A wanted band gap among crystals of space group P-3m1 that contain oxygen: work so far

I have 12 crystals of space group P-3m1 that contain oxygen to choose from, and I want one with a band gap of 1.355 eV within 0.200 eV. I compute the band gap for one candidate at a time, with vdW-DF-cx in SIESTA 5.4.2.

Here are the known values of the formation energy for the candidates, taken from earlier calculations.

| candidate | formation energy (eV/atom) |
|---|---|
| Ba3Sc2HfO9 | -3.43 |
| Rb3Cr2AgO8 | -2.00 |
| Y2O3 | -3.91 |
| ScGaCu2O4 | -1.97 |
| GaInCu2O4 | -1.26 |
| CaH2O2 | -2.02 |
| RbK2Cr2AgO8 | -1.99 |
| AlGaCu2O4 | -1.80 |
| Rb2KCr2AgO8 | -1.99 |
| K3Cr2AgO8 | -1.98 |
| Na2NiO2 | -1.00 |
| La2SO2 | -3.40 |

I used a trend from earlier results for crystals of space group P-3m1 that contain oxygen. Those with a higher formation energy mostly have a smaller band gap. Starting with Na2NiO2, I get 0.000 eV for the band gap. Since the result is too low, I moved to AlGaCu2O4, whose formation energy is lower at -1.80 eV/atom. The result is 1.307 eV. This is the crystal I was looking for, so the search ends after two runs.